The aim here is to find, among 9 films with (100) faces that contain palladium, one with a work function of 4.034 eV to within 0.020 eV. Each candidate gets its own PBEsol calculation in the unnamed plane-wave code, one after the other.

For each candidate, the mean nearest-neighbour distance is known from calculations done before. The values are:

| candidate | crystal structure | film | mean nearest-neighbour distance (Å) |
|---|---|---|---|
| Co2Ni3Pd(100) | – | 8 Å, Co at the surface | 2.38 |
| NiPdGe2(100) | Pmn2_1 | 8.8 Å | 2.37 |
| Ta8Pd(100) | I4/mmm | 9.6 Å | 2.75 |
| Co4Pd3(100) | – | 10 Å, Pd at the surface | 2.46 |
| In8Cu3Ag3Pd4(100) | – | 10 Å, Pd at the surface | 2.59 |
| ScPd7As2(100) | I4/mmm | 8.0 Å | 2.51 |
| Sr3Zn3Au11Pd4(100) | – | 11 Å, Pd at the surface | 2.71 |
| Co4Pd2Pt(100) | – | 10 Å, Pt at the surface | 2.46 |
| NiPdGe(100) | Pmn2_1 | 3.9 Å | 2.42 |

For films with (100) faces that contain palladium, past results suggest that a smaller work function usually comes with a larger mean nearest-neighbour distance. We pick candidates with that in mind.

The search opens with In8Cu3Ag3Pd4(100). Its work function is 4.584 eV.

The value is too high, so we went for Ta8Pd(100), which has a larger mean nearest-neighbour distance of 2.75 Å. It gives 4.027 eV.

This is the one we were looking for, found after two runs.